## Search for the pressure that gives NbSi4Ge2C3 (P3m1) a target lattice parameter a

The question is at which pressure the lattice parameter a of NbSi4Ge2C3 (P3m1) reaches 2.9675 Å, within 0.0040 Å. Calculations with GFN1-xTB in tblite answer it. Runs are possible only at the following settings: 0, 3, 6, 9 and 12 GPa.

The search starts at 0 GPa. The result is 3.0292 Å. Status: the value is too high. Known relation: pressure usually shortens the lattice parameters. Next setting: 3 GPa. Result: 3.0235 Å.

The last step went the right way but not far enough. The next run is at 6 GPa, further on. It gives 2.9964 Å. The last two results define a straight line. It meets the target near 9.2 GPa. The next run is at 9 GPa, the nearest available setting, and gives 2.9698 Å. The tolerance is met. The search concludes with four runs in total.

The table that follows records each run of the procedure above in its order of execution.

| pressure (GPa) | a (Å) |
|---|---|
| 0 | 3.0292 |
| 3 | 3.0235 |
| 6 | 2.9964 |
| 9 | 2.9698 |